Which of 11 crystals that contain potassium has a bulk modulus of 167.7 GPa, within 6.0 GPa? The bulk modulus is calculated with PBEsol in the unnamed plane-wave code for one candidate at a time. Listed below is the formation energy of each candidate, taken from earlier calculations.

```
candidate,formation energy (eV/atom)
K2Na3F5 (I4/mmm),-2.6606
Rb2KTaNb2O9 (P3m1),-2.5961
KAg2Cl3 (Immm),-0.9248
K2Na3I5 (I4/mmm),-1.4850
Rb2KTa3O9 (P3m1),-2.6846
KBaTi2O6 (Fm-3m),-2.7751
KV2O5 (Pmmn),-2.4175
KNaLi6Pb2O8 (P1),-1.5601
K5NaMnCl8 (Immm),-1.7891
K2TiSb2S6 (P-3),-0.9190
CsK3I2Cl2 (I4/mmm),-1.7752
```

For crystals that contain potassium, earlier results indicate that the bulk modulus is mostly lower where the formation energy is higher. The search uses this as a guide. To begin with, K2TiSb2S6 is calculated and yields 35.2 GPa. With the result below the target, Rb2KTaNb2O9 is chosen for its lower formation energy of -2.5961 eV/atom. It gives 125.1 GPa. Next, because the value is too low, comes Rb2KTa3O9, whose formation energy of -2.6846 eV/atom is lower. Its result is 157.1 GPa. Too low a result calls for a lower formation energy, and KBaTi2O6, with -2.7751 eV/atom, gives 168.3 GPa. The crystal thus meets the target within the tolerance, and the search ended.